We sought the pressure at which the change in volume per atom of Sr3Nb2S7 (C2/m) reaches −2.03 %, within 0.10 %, using PET-MAD-S 1.6 calculations in UPET 0.3.1. Runs are available at 0.5, 1, 1.5 and 2 GPa and at no other settings.

We began at 2 GPa, which yields −2.67 %.
Since the first run was made at an extreme setting and the value obtained was too low, the remaining settings all lie on one side. Of these, 1.5 GPa is the next, and it gives −2.04 %.
As this falls within the tolerance, the search stops, having taken two runs in total.